Calculations with PBE in Quantum ESPRESSO 7.5 are run on 11 crystals of space group P3m1 that contain sulfur, one after the other, until one has a formation energy of -0.55 eV/atom within 0.02 eV/atom. Known values of the mean atomic mass for all candidates:

```
candidate   mean atomic mass (u)
Pb3TeSeS                   143.4
SnPb2Se2S                  120.5
HgPbS2                     118.0
Cd3SeS2                     80.1
Zn6TeS5                     56.7
Mg8Te3SeS4                  49.0
BeCdSeS                     58.1
Zn3SeS2                     56.5
Zn6TeSe4S                   72.3
Hg3SeS2                    124.1
Cd3TeS2                     88.2
```

In earlier results for crystals of space group P3m1 that contain sulfur, mean atomic mass and formation energy mostly rise together. We pick candidates with this in mind. The search begins with Zn3SeS2. The calculated formation energy is -0.78 eV/atom. Too low. Next is Cd3TeS2, whose mean atomic mass is higher at 88.2 u. The result is -0.54 eV/atom. That is within the tolerance, so this crystal is the one sought. The search took two runs.